**Finding the share of Hf replaced by Zr that gives HfB2 (P6/mmm) the wanted bulk modulus**

At which share of Hf replaced by Zr does the bulk modulus of HfB2 (P6/mmm) reach 256 GPa, within 1 GPa? We answer this with PBEsol calculations in VASP. The workflow accepts only 0, 33.3, 66.7 and 100 % as settings, so the answer has to come from this list.

The first run, at 0 %, gives 266 GPa. Our first run sits at an extreme setting, and its value comes out too high. Only settings on one side remain, so we try 33.3 % next, which gives 261 GPa. A straight line through the last two runs reaches the target at about 67 %. The nearest available setting is 66.7 %, which gives 256 GPa. That is close enough to the target of 256 GPa, and the search ends.

Here are all of these runs in one table, in the order we ran them.

```
share replaced (%)	bulk modulus (GPa)
0	266
33.3	261
66.7	256
```